The density of states near the Fermi level was to come to 0.558 states/eV per atom, within 0.010 states/eV per atom, for one of 8 films that contain copper. The candidates were calculated singly with r2SCAN+rVV10 in the unnamed code. The table below lists the mean nearest-neighbour distance of each candidate, taken from earlier calculations.

```
candidate        crystal structure                    film  mean nearest-neighbour distance (Å)
Cu3Ge(10-11)              P6_3/mmc                  12.2 Å                               2.4827
Cu4Pd(010)                    I4/m                   7.3 Å                               2.5055
Al5CoCu(100)                     –  9 Å, Cu at the surface                               2.4755
Ba2CuO3(100)                  Immm                   9.4 Å                               2.1319
Ni2Cu7(10-10)                P-31m                  15.0 Å                               2.4486
InCu2Sb(11-20)               P-6m2                  10.5 Å                               2.5656
Nb2Al3Cu(10-10)           P6_3/mmc                   8.8 Å                               2.5896
Cu3SbTe4(100)                I-42m                  15.1 Å                               2.5526
```

Among films that contain copper, earlier results had shown that the density of states near the Fermi level was mostly higher where the mean nearest-neighbour distance was larger. The candidates were picked with this in mind.

1. The calculation for Cu3Ge(10-11), taken first, gave 0.295 states/eV per atom.
2. The result was too low. Next came Nb2Al3Cu(10-10), with a larger mean nearest-neighbour distance of 2.5896 Å, which gave 0.564 states/eV per atom.

That result was within the tolerance, and the search among the crystals ended with this one.